# Finding the biaxial strain in the (001) plane that gives Ti2CN (P4/mmm) its wanted mean nearest-neighbour distance

We ask at which biaxial strain in the (001) plane the mean nearest-neighbour distance of Ti2CN (P4/mmm) reaches 2.1322 Å, within 0.0010 Å, and answer this with calculations using MACE-MPA-0 in MACE 0.3.16. Runs are available at 0, +1, +2 and +3 % and at no other settings.

The first run, at 0 %, gives 2.1411 Å. With the first run at the edge of the range and its value too high, every remaining candidate lies on one side. The search turns to +2 % and obtains 2.1230 Å. The two most recent runs define a straight line that meets the target at about +1.0 %. The run at +1 %, the nearest available setting, gives 2.1318 Å. With this result inside the tolerance, the search concludes.